# Setting the static permittivity of AgCl (rock salt) through adjustment of the pressure

Using VASP 6.6.1 with PBE, a series of runs is made to locate the pressure at which the static permittivity of AgCl (rock salt) matches 10.9 to within 0.3. It should be borne in mind that the workflow permits runs at 0, 2, 4, 6 and 8 GPa alone.

At 8 GPa, the starting point, the result is 9.5.

The first run was made at one end of the range of settings, and its value came out too low. Only settings on one side of it therefore remain, so 6 GPa was run next, giving 10.0.

On a linear estimate from the two most recent runs, the target lies near 2.4 GPa. A run at 2 GPa, the nearest available setting, gives 12.2.

A straight line through the last two runs reaches the target at about 4.4 GPa. The nearest available setting is 4 GPa, which gives 10.8.

That lies within tolerance of the target of 10.9, and the search stops after four runs.